To establish the biaxial strain in the (10-10) plane at which the maximum atomic spin moment of MnGaRu2 (Heusler) equaled 3.051 μB to within 0.007 μB, a series of r2SCAN calculations was run in VASP. Only the settings -1.5, -0.75, 0, +0.75 and +1.5 % were available for the calculations.

At 0 %, the initial run resulted in 3.064 μB. As the value lay above the target and its dependence on the setting was not yet known, a second point at +1.5 % was calculated. It gave 3.137 μB. Since the last change led away from the target, we reversed the direction to -1.5 % and obtained 2.994 μB. The target lay between the results at -1.5 % and 0 %, so the next run was made at -0.75 %, between them. It gave 3.028 μB. The results for -0.75 % and 0 %, adjacent among the available settings, enclosed the target of 3.051 μB, but both missed the tolerance. With 3.064 μB, 0 % was the closer of the two. A linear estimate between them located the target near -0.27 %.

The following table records every run described above, in chronological order.

| strain (%) | max. spin moment of an atom (μB) |
|---|---|
| 0 | 3.064 |
| 1.5 | 3.137 |
| -1.5 | 2.994 |
| -0.75 | 3.028 |